This section asks what biaxial strain in the (0001) plane brings the volume per atom of Na3I2Br (P-3m1) to 33.2 Å³. A tolerance of 0.1 Å³ applies, and the calculations use PBE in VASP 6.6.1. The accessible settings are limited to 0, +1, +2 and +3 %.

Starting at 0 %, the calculation returns 32.1 Å³. The value so far is too low. It is known that stretching a crystal usually gives it more volume. The next run therefore uses +1 %, which gives 32.5 Å³. A linear estimate from the last two results points to about +2.8 %. The closest setting that can be used is +3 %. It yields 33.2 Å³. With this value the target is reached within the tolerance. The search is complete.